## Finding the right biaxial strain in the (0001) plane for a target band gap in ScInN2 (R-3m)

For ScInN2 (R-3m), I searched for the biaxial strain in the (0001) plane that sets its band gap to 2.635 eV, within 0.010 eV, using mBJ in VASP 6.6.1. Before these calculations, I had relaxed the crystal structures with PBEsol. Only the following settings could be computed: -3.6, -2.4, -1.2 and 0 %.

The first calculation, at −3.6 %, comes out at 2.527 eV. Because I had started at an extreme setting and fallen short, there was only one direction left to go. I moved to −2.4 % and obtained 2.634 eV. That is close enough to the target of 2.635 eV, so the search ends after two runs.